### A search among crystals that contain palladium for a chosen volume per atom

We look among 12 crystals that contain palladium for one with a volume per atom of 10.813 Å³, within 0.400 Å³. The volume per atom is calculated with PBEsol in VASP 6.6.1, one candidate after another.

For every candidate we already know the mean atomic mass, as given in the following table.

| candidate | mean atomic mass (u) |
|---|---|
| Co2Pd3Si10 (I4/mmm) | 47.87 |
| Ni3Pd2Pt3 (P4mm) | 121.77 |
| Ni5Pd3Si2Ge6 (Pm) | 69.04 |
| Zr3Cu2Pd2Si2 (Amm2) | 74.42 |
| Ag2Hg4Pd3 (Fmm2) | 148.60 |
| Co4Ni5Pd (P4/m) | 63.56 |
| Co5Pd3 (Pm) | 76.74 |
| VPd4Ge (P-6m2) | 91.54 |
| ZrHfPdSi (Pm) | 101.05 |
| PdPtTe2Se2 (P2/m) | 119.11 |
| Au5PdSn6 (P-3m1) | 150.29 |
| LiAl2AuPd4 (R-3m) | 85.44 |

To guide the choice, we rely on earlier results for crystals that contain palladium: in these, a higher mean atomic mass is mostly found together with a larger volume per atom.

Our first calculation is for Co5Pd3, and the result is 12.149 Å³.

This is too high, so the next candidate should have a lower mean atomic mass. We take Co4Ni5Pd, with a mean atomic mass of 63.56 u, and obtain 10.973 Å³.

With this value inside the tolerance, the search is complete after two runs, and this crystal is the one sought.